## Hf2Ge (I4/mcm): finding the biaxial strain in the (100) plane that gives a chosen density of states near the Fermi level

For Hf2Ge (I4/mcm), the density of states near the Fermi level depends on the biaxial strain in the (100) plane. Runs with PBE in CP2K are used to find where it equals 0.41 states/eV per atom, within 0.01 states/eV per atom. Only the settings -1.5, 0, +1.5 and +3 % can be computed.

Starting at -1.5 %, we obtain 0.36 states/eV per atom.

With the first run at the edge of the range and its value too low, one side of the range is closed. The next run is at +1.5 %. Its value is 0.41 states/eV per atom. This value is close enough to the target of 0.41 states/eV per atom. No further run is needed.